# A search of crystals that contain bromine by band gap

The question is which of 13 crystals that contain bromine has a band gap of 1.4 eV, within 0.1 eV. I calculated the band gap for one candidate at a time, with PBE in CP2K. Here is the formation energy of each candidate, taken from earlier calculations.

| candidate | structure | formation energy (eV/atom) |
|---|---|---|
| Ca2PbBr6 | P-3m1 | -1.7424 |
| Cs2Sn2I3Br3 | Pmmm | -1.2132 |
| Cs2AlCuBr6 | P4/mmm | -1.2636 |
| LaYBr3Cl3 | P-6 | -2.2377 |
| Cs2Sn2Br3Cl3 | P-4m2 | -1.4105 |
| K2PdBr4 | P4/mmm | -1.2939 |
| Ba3CaBr8 | Pm-3m | -2.2499 |
| TaBrO2 | P4/mmm | -2.2199 |
| La2GaBiBr3 | P4/mmm | -1.0474 |
| LiCuIBr | R3m | -0.8245 |
| Pb2Br2O | Cmmm | -0.9087 |
| V2PtP2Br2 | C2/m | -0.6264 |
| Ba2Br2O | Cmmm | -2.3296 |

For crystals that contain bromine, earlier results link the two properties in opposite directions. Those with a higher formation energy mostly have a smaller band gap. I picked candidates on that basis.

I started with Cs2AlCuBr6, which gives 0.0 eV. The value is too low. Next came TaBrO2, with a lower formation energy of -2.2199 eV/atom. That gives 1.3 eV. That settles it, after two runs in total.